Strain along [110] under uniaxial stress as a control on the volume per atom of PtW (P4/mmm)

The task was to find the strain along [110] under uniaxial stress that brought the volume per atom of PtW (P4/mmm) to 15.446 Å³, within 0.006 Å³. Calculations were done with PBE in Quantum ESPRESSO. Runs were possible only at -4.5, -3, -1.5 and 0 %.

Starting at 0 %, we obtained 15.570 Å³. The value was too high. Since stretching a crystal usually gives it more volume, the next run used -3 %, which gave 15.479 Å³.

A linear estimate from the last two runs put the target near -4.1 %, so we ran at -4.5 %, the closest setting available. It gave 15.449 Å³. It was within the tolerance, so the search stopped there.